I want the biaxial strain in the (10-10) plane at which InP (wurtzite) has a mean nearest-neighbour distance of 2.535 Å, to within 0.001 Å. The runs are PBEsol calculations in ABINIT. My calculations are restricted to -2.4, -1.6, -0.8 and 0 %, so the answer has to come from those runs.

At 0 % the first run gives 2.543 Å. The last result is too high, and stretching a crystal usually moves its atoms apart. I therefore chose -1.6 % as the next setting. Result: 2.526 Å. From a straight line through the last two runs the target should lie at about -0.75 %. At -0.8 %, the closest I can use, I get 2.535 Å. That is inside the tolerance, and I need no further runs.

I list the runs above again in the table, in the order in which they were made.

```
strain (%)  mean nearest-neighbour distance (Å)
0                                         2.543
-1.6                                      2.526
-0.8                                      2.535
```